The task is to find the strain along [11-20] under uniaxial stress at which Si (P6_3/mmc) has a volume per atom of 20.073 Å³, within 0.009 Å³. I use PBEsol in Quantum ESPRESSO 7.5 for the calculations. You can choose among 0, +0.5, +1 and +1.5 %, since these are the settings at which runs can be done.

At +1.5 %, the first result is 20.196 Å³. With the value too high, I look at what we know: stretching a crystal usually gives it more volume. This points me to +1 %, and that run gives 20.136 Å³. I fit a straight line to the last two runs and read off about +0.48 %. The run at +0.5 %, the nearest available setting, gives 20.077 Å³. Close enough: the search finishes here, after three runs in total.